Task: find the biaxial strain in the (0001) plane at which CoNi2Cu2 (R3m) has a mean nearest-neighbour distance of 2.4915 Å ± 0.0005 Å, using SevenNet-l3i5 in SevenNet. No setting other than -0.5, 0, +0.5 and +1 % can be run.

A first calculation at 0 % yields 2.4972 Å. The current result is too high. Because stretching a crystal usually moves its atoms apart, the step goes to −0.5 %. It gives 2.4912 Å. The result is close enough to 2.4915 Å, and the search ends here. Between the runs, interpolation gives about −0.475 % for a value of exactly 2.4915 Å.